The search covers 13 crystals that contain gallium. Formation energy is calculated successively with LDA in CP2K until a value within 0.05 eV/atom of -0.43 eV/atom is found. The table lists the volume per atom of every candidate, taken from earlier calculations.

```json
[
  {"candidate": "GaHO2", "structure": "Pmn2_1", "volume per atom (Å³)": 7.64},
  {"candidate": "Ga4AsP3", "structure": "I-42m", "volume per atom (Å³)": 20.30},
  {"candidate": "Al2GaInSb4", "structure": "Pmm2", "volume per atom (Å³)": 29.45},
  {"candidate": "Ga2In4Sb3As3", "structure": "C2", "volume per atom (Å³)": 28.54},
  {"candidate": "Sc2AlGaS6", "structure": "R3", "volume per atom (Å³)": 18.68},
  {"candidate": "AlGa5In2As8", "structure": "Cm", "volume per atom (Å³)": 23.51},
  {"candidate": "GaInCu2O4", "structure": "R-3m", "volume per atom (Å³)": 12.07},
  {"candidate": "GaBAsN", "structure": "P3m1", "volume per atom (Å³)": 13.72},
  {"candidate": "AlGa3SbN3", "structure": "P3m1", "volume per atom (Å³)": 14.69},
  {"candidate": "Ga4In4Bi3SbAs4", "structure": "R3m", "volume per atom (Å³)": 28.71},
  {"candidate": "GaInSbAs", "structure": "Cm", "volume per atom (Å³)": 27.78},
  {"candidate": "AlGaInAs3", "structure": "P3m1", "volume per atom (Å³)": 23.99},
  {"candidate": "MgAlGa3CdSe8", "structure": "R3m", "volume per atom (Å³)": 22.44}
]
```

For crystals that contain gallium, earlier results indicate that the formation energy is mostly higher where the volume per atom is larger. Candidates are selected accordingly.

1. AlGa5In2As8 is calculated first. Result: -0.30 eV/atom.
2. Since the value is above the target, Ga4AsP3 is chosen for its smaller volume per atom (20.30 Å³). Result: -0.40 eV/atom.

This crystal fits the search, which ends after two runs.